Task: among 13 films that contain niobium, find one with a density of states near the Fermi level of 0.585 states/eV per atom ± 0.030 states/eV per atom. Candidates are calculated one by one with PBE in VASP 6.6.1.

From earlier calculations, the mean nearest-neighbour distance is available for every candidate. These values are tabulated below.

```
candidate,crystal structure,film,mean nearest-neighbour distance (Å)
Nb2CS(010),Imm2,4.8 Å,2.24
Ta2Nb2PN3(010),–,"12 Å, P at the surface",2.08
NbSiC2(11-20),R3m,4.8 Å,1.89
NbC(001),rock salt,11.2 Å,2.18
HfTaNbC3(110),I4mm,9.1 Å,2.17
NbAlRu2(110),P4/mmm,8.8 Å,2.61
NbN(11-20),WC type,11.8 Å,2.18
Ti2Nb(11-20),–,"9 Å, Nb at the surface",2.77
NbW2(100),I4/mmm,6.4 Å,2.64
NbMoN2(11-20),P-6m2,4.4 Å,2.02
NbMo(110),–,"9 Å, Mo at the surface",2.65
TaNbSi2(010),Amm2,4.9 Å,2.59
Ta2NbSiC2(110),I4mm,4.4 Å,2.16
```

The selection was guided by earlier results for films that contain niobium, according to which those with a larger mean nearest-neighbour distance mostly have a higher density of states near the Fermi level.

The first candidate is Nb2CS(010). Its density of states near the Fermi level comes out as 0.692 states/eV per atom.

To bring the value down, Ta2NbSiC2(110) is calculated (mean nearest-neighbour distance 2.16 Å, smaller): 0.564 states/eV per atom.

This crystal is the one sought, and the search ends here.